Among 8 crystals of four elements, the one with a shear modulus of 26.61 GPa is to be found, to within 2.00 GPa. The candidates are calculated one at a time in VASP with PBEsol. From earlier calculations, the volume per atom is already available for every candidate. These values are shown below.

\begin{tabular}{lr}
\hline
candidate & volume per atom (Å³) \\
\hline
Sr2AlBiO6 (P4/mmm) & 12.92 \\
Al4Sb2AsP (I-42m) & 25.27 \\
Al2GaP2N (P3m1) & 16.86 \\
GaInBiAs (Pmm2) & 29.82 \\
Al6Sb3As2P (Pmm2) & 25.46 \\
CaMgSn2O6 (R3) & 12.28 \\
Al2Ga2As3P (Amm2) & 22.15 \\
Co3PdSi3Ge (R3) & 11.71 \\
\hline
\end{tabular}

The choice of candidates can be guided by earlier results for crystals of four elements. In those, the shear modulus was mostly lower when the volume per atom was larger.

First, Co3PdSi3Ge is calculated, and a value of 84.18 GPa is found. The result lies above the target. For this reason Al6Sb3As2P is taken next, as its volume per atom is larger (25.46 Å³). A value of 34.06 GPa is obtained. This result is too high, so a crystal with a larger volume per atom is chosen next: GaInBiAs, whose volume per atom is 29.82 Å³. It gives 20.20 GPa. The search ends without a match. From the results obtained so far and the rule used to guide the search, the wanted crystal is expected to have a volume per atom between 25.46 Å³ and 29.82 Å³, but none of the untried candidates falls in that range. The closest result, 20.20 GPa, was obtained for GaInBiAs.